The pressure at which MgTa2O6 (P4_2/mnm) reaches the target lattice parameter a

The aim is to find the pressure at which MgTa2O6 (P4_2/mnm) has a lattice parameter a of 4.680 Å, to within 0.007 Å. Each run uses SevenNet-0 in SevenNet. No setting other than 0, 4, 8, 12 and 16 GPa is available for a run.

The search begins at 12 GPa, which gives 4.661 Å. So far the result is too low. It is known that pressure usually shortens the lattice parameters. The search therefore moves to 4 GPa, which gives 4.731 Å. By a linear estimate from the two most recent runs, the target lies at about 9.8 GPa. At 8 GPa, the nearest available setting, the result is 4.694 Å. No setting meets the tolerance. The target of 4.680 Å lies between the results for 8 GPa and 12 GPa, which are neighbouring settings, but neither result is close enough. The closer is 8 GPa, with 4.694 Å. A straight line between the two results reaches the target at about 9.7 GPa.